**The biaxial strain in the (0001) plane required for a given mean nearest-neighbour distance of Al2SbAs (P3m1)**

The question considered here is at which biaxial strain in the (0001) plane the mean nearest-neighbour distance of Al2SbAs (P3m1) reaches 2.535 Å, to within 0.001 Å. It is answered by calculations with PET-OMat-S in UPET 0.3.1. Only the settings -3, -2, -1 and 0 % are accessible to calculation.

The search begins at 0 %, where the value obtained is 2.552 Å.

The next run uses -1 % and gives 2.543 Å. This setting was chosen because the value so far was too high, and stretching a crystal usually moves its atoms apart.

On a linear estimate from the preceding two runs, the target should be met near -1.9 %. The next run is at -2 %, the nearest setting available, and gives 2.535 Å.

This result agrees with the target of 2.535 Å within the tolerance, and the search ends after three runs.